At which biaxial strain in the (0001) plane does the strain normal to the plane of La (hcp) reach 0.54 %, within 0.10 %? We answer this with PBEsol calculations in the unnamed code. Runs can be performed at -1.6, -0.8, +0.8 and +1.6 %, but not at any intermediate setting.

We start at −1.6 %, which gives 1.02 %. Given that a crystal that is stretched in a plane usually gets thinner across it, we step from a result that is too high to +0.8 %. There we find −0.56 %. The last two runs suggest, on a straight line, a setting of about −0.87 %. We use −0.8 % and get 0.53 %. The result falls within the tolerance, and no further runs are needed.

Here is the full list of runs, in the same order as they were made.

```
strain (%),normal strain (%)
-1.6,1.02
0.8,-0.56
-0.8,0.53
```